The goal is the share of Ga replaced by Al at which Ga2O3 (C2/m) has a mean nearest-neighbour distance of 1.8065 Å, to within 0.0030 Å. Each run uses MACE-MPA-0+D3(BJ) in MACE. Only 0, 25, 50, 75 and 100 % are open to calculation.

At 50 %, the result is 1.8122 Å. That is too high. One run does not show which way to go, so we try 100 %. This gives 1.7946 Å.

A straight line through the last two results points to 66 %. The nearest setting we can use is 75 %. It gives 1.8045 Å. The target is 1.8065 Å, and this result lies within the tolerance. We stop here.